At which strain along [11-20] under uniaxial stress does Zr (hcp) reach a density of 6.569 g/cm³, within 0.004 g/cm³? Runs with MEAM in LAMMPS answer this. We can compute at -1.2, 0, +1.2 and +2.4 %, and at no setting in between.

The first calculation, at +2.4 %, returns 6.483 g/cm³. Current result: too low. Because stretching a crystal usually lowers its density, +1.2 % is the setting to try next. The run gives 6.511 g/cm³. Straight-line estimate: -1.3 %. Next run at -1.2 %, the nearest available, returns 6.570 g/cm³. This is within tolerance of the target, so the search ends.